**The minimum direct gap across crystals that contain selenium and the crystal closest to a target**

Which of these 10 crystals that contain selenium has a minimum direct gap of 4.2 eV, within 0.1 eV? We calculate the minimum direct gap one candidate at a time with PBE in the unnamed code.

Earlier calculations give the volume per atom of each candidate. The table below lists them.

```
candidate,volume per atom (Å³)
CdSe (wurtzite),29.75
MgSe (rock salt),20.89
LuCuSe2 (R-3m),21.20
CdSe (zinc blende),29.74
ZnSe (zinc blende),23.55
CaSe (rock salt),26.44
PbSe (rock salt),30.05
LiNbSe2 (P6_3/mmc),18.35
Li2Se (antifluorite),18.06
BeSe (zinc blende),17.35
```

Earlier results for crystals that contain selenium show that those with a larger volume per atom mostly have a smaller minimum direct gap. We use this to choose the next candidate. The first candidate is Li2Se, and its minimum direct gap comes out as 3.4 eV. That is too low, so the next pick has a smaller volume per atom: BeSe, at 17.35 Å³. It gives 4.2 eV. This is the crystal we were after, found after two runs.